Ionisation energy of films with (001) faces: locating a target value

Which of the 12 films with (001) faces has an ionisation energy of 5.08 eV, within 0.10 eV, is found by calculating candidates in turn with LDA in CP2K 2026.2. The geometries come from an earlier relaxation with PBEsol. The following table lists the band gap of each candidate, known from earlier calculations.

```json
[
  {"candidate": "NaScSi2O6(001)", "crystal structure": "C2/c", "film": "7.7 Å", "band gap (eV)": 1.661},
  {"candidate": "Na3PS4(001)", "crystal structure": "I-43m", "film": "17.3 Å", "band gap (eV)": 2.129},
  {"candidate": "SiGe(001)", "crystal structure": "C2/m", "film": "20.1 Å, H-capped", "band gap (eV)": 0.758},
  {"candidate": "Al2Ga2SiO8(001)", "crystal structure": "C2/m", "film": "7.4 Å", "band gap (eV)": 1.558},
  {"candidate": "ZrO2(001)", "crystal structure": "P2_1/c", "film": "10.4 Å", "band gap (eV)": 3.398},
  {"candidate": "Sc2AlN3(001)", "crystal structure": "I4/mmm", "film": "6.5 Å", "band gap (eV)": 0.617},
  {"candidate": "Sc2GaN3(001)", "crystal structure": "I4/mmm", "film": "19.7 Å", "band gap (eV)": 0.166},
  {"candidate": "PbGeO3(001)", "crystal structure": "C2/m", "film": "20.1 Å", "band gap (eV)": 1.093},
  {"candidate": "TiGe2O6(001)", "crystal structure": "C2", "film": "5.8 Å", "band gap (eV)": 2.282},
  {"candidate": "RbCl(001)", "crystal structure": "rock salt", "film": "16.3 Å", "band gap (eV)": 4.531},
  {"candidate": "SiGeO4(001)", "crystal structure": "P2_1", "film": "21.1 Å", "band gap (eV)": 2.535},
  {"candidate": "SiGeN2O(001)", "crystal structure": "P2_1", "film": "4.8 Å", "band gap (eV)": 2.552}
]
```

Among films with (001) faces, a larger band gap has mostly gone with a higher ionisation energy in earlier results. The search uses this as a guide. SiGe(001) is calculated first and gives 4.30 eV. Since the value is below the target, we move to a larger band gap and take NaScSi2O6(001), whose band gap is 1.661 eV. The result is 5.84 eV. The linear estimate from the last two results is a band gap of about 1.215 eV. The closest remaining candidate is PbGeO3(001), at 1.093 eV, which gives 5.60 eV. After three runs, the search stops here. The rule and the results so far place the band gap of the wanted crystal between 0.758 eV and 1.093 eV. No untried candidate has a band gap in that range. The closest value came from PbGeO3(001), with 5.60 eV.